**Tuning the maximum zone-centre phonon frequency without LO shift of MoSi2 (I4/mmm) by pressure**

The question is which pressure brings the maximum zone-centre phonon frequency without LO shift of MoSi2 (I4/mmm) to 447.03 cm⁻¹, within 0.80 cm⁻¹. It is answered with r2SCAN in VASP 6.6.1. Values are available at 0, 1.5, 3 and 6 GPa. Other settings have no entries.

The search begins at 1.5 GPa, with a result of 443.63 cm⁻¹. Too low. A single run gives no direction, so we try 6 GPa. The result is 455.11 cm⁻¹.

The last two runs give a linear estimate of about 2.8 GPa. The next run is at 3 GPa, the nearest available setting. It gives 447.56 cm⁻¹. This is close enough to 447.03 cm⁻¹. The search is complete.

The following table gives every run in order.

```
pressure (GPa)  max. phonon at Γ, no LO shift (cm⁻¹)
1.5                                           443.63
6                                             455.11
3                                             447.56
```